We look for the share of Cd replaced by Mn at which CdTe (zinc blende) has a maximum zone-centre vibration frequency of 187.8 cm⁻¹, within 0.8 cm⁻¹, using r2SCAN in the unnamed code. Runs are possible only at the following settings: 0, 25, 50, 75 and 100 %.

We start at 75 % and obtain 185.9 cm⁻¹.

We are below the target and cannot yet tell which way to move, so we run at 50 %. The result is 184.5 cm⁻¹.

That moved away from the target. We go to the other side instead, to 100 %, and get 187.9 cm⁻¹.

The result lies within the tolerance, and the search is done after three runs.